At which pressure does the volume per atom of TiAlBi2O6 (Fm-3m) come to 11.18 Å³, within 0.02 Å³? This was determined from PBEsol calculations in Quantum ESPRESSO. It should be kept in mind that calculations are possible at 0, 3, 6 and 9 GPa and at no other settings.

The first run, at 0 GPa, gives 11.33 Å³. The value so far is too high. Since pressure lowers the volume per atom, the next run uses 6 GPa, which gives 11.01 Å³. A straight line through the last two runs reaches the target at about 2.8 GPa. The nearest available setting is 3 GPa, which gives 11.17 Å³. That lies within the tolerance, and no further runs were needed.